The aim is to identify, among 12 crystals of three elements, one whose effective hole mass equals 1.57 mₑ within 0.08 mₑ. Each candidate is calculated separately in GPAW with local orbitals using PBE. For each candidate, the minimum direct gap is available from earlier work and appears in the table below.

```
candidate  structure  minimum direct gap (eV)
Cd5Pb3Te8         Cm                      1.2
Y2TiO5          Cmcm                      3.2
WPbO4         P2_1/c                      2.5
Cd5Te3Se2         Cm                      0.4
SnSiO4          R-3m                      1.5
Mg5Te3Se2         Cm                      1.9
GeSnN2          Ima2                      1.5
TiSn3S8         R-3m                      0.6
Mg3Cd5Te8         Cm                      1.1
Cd2TeS         P-4m2                      0.5
Si2CO6            C2                      6.3
Mg4Te3Se        P3m1                      1.8
```

Previous results for crystals of three elements suggest that the effective hole mass is mostly larger when the minimum direct gap is larger, and the candidates are chosen accordingly.

Si2CO6 is taken as the starting candidate, and its effective hole mass is found to be 2.60 mₑ. With the value too high, WPbO4 is chosen next for its smaller minimum direct gap of 2.5 eV. The calculation returns 0.76 mₑ. With the value too low, Y2TiO5 is chosen next for its larger minimum direct gap of 3.2 eV. The calculation returns 1.55 mₑ. This lies within the tolerance around the target of 1.57 mₑ, so this crystal is the one sought. The search required three runs.